We want to find the thickness of a film with (110) faces at which the minimum direct gap of ZnTe (zinc blende) reaches 1.49 eV, within 0.01 eV. To answer this, we run PBEsol calculations in GPAW. The crystal structures used here had been relaxed beforehand with PBE. The settings open to us are limited to 6.6, 8.7, 10.9 and 13.1 Å, so only these can be considered.

The first run, at 10.9 Å, gives 1.56 eV.

We are too high so far, but one point alone does not show the direction. A run at 8.7 Å gives 1.70 eV.

The last step went the wrong way, so we try 13.1 Å, on the other side. This gives 1.49 eV.

That lies close enough to the target of 1.49 eV, and the search is complete after three runs.